A search is made among 11 crystals that contain germanium for a density of 3.137 g/cm³, within 0.060 g/cm³. One candidate at a time is calculated, with Tersoff in LAMMPS 22 Jul 2025.

The candidates, with their known mean atomic mass:

<table>
<tr><th>candidate</th><th>mean atomic mass (u)</th></tr>
<tr><td>Si13Ge3 (Cm)</td><td>36.44</td></tr>
<tr><td>SiGe (C2/c)</td><td>50.36</td></tr>
<tr><td>SiGe2 (C2/m)</td><td>57.78</td></tr>
<tr><td>Si3Ge (Imm2)</td><td>39.22</td></tr>
<tr><td>Si3Ge5 (R3m)</td><td>55.93</td></tr>
<tr><td>Si3Ge (Cmcm)</td><td>39.22</td></tr>
<tr><td>SiGe3 (Pmn2_1)</td><td>61.49</td></tr>
<tr><td>Si3Ge2 (Imm2)</td><td>45.90</td></tr>
<tr><td>Si5Ge3 (P1)</td><td>44.79</td></tr>
<tr><td>SiGe7 (C2/m)</td><td>67.06</td></tr>
<tr><td>Si5Ge2 (Cm)</td><td>40.81</td></tr>
</table>

The choice was guided by earlier results for crystals that contain germanium: where the mean atomic mass is higher, the density is mostly higher as well. The first candidate is Si5Ge3, with a density of 3.860 g/cm³. The value lies above the target. A lower mean atomic mass is therefore sought, and Si3Ge (Imm2), at 39.22 u, gives 3.155 g/cm³. This crystal meets the target. The search was completed in two runs.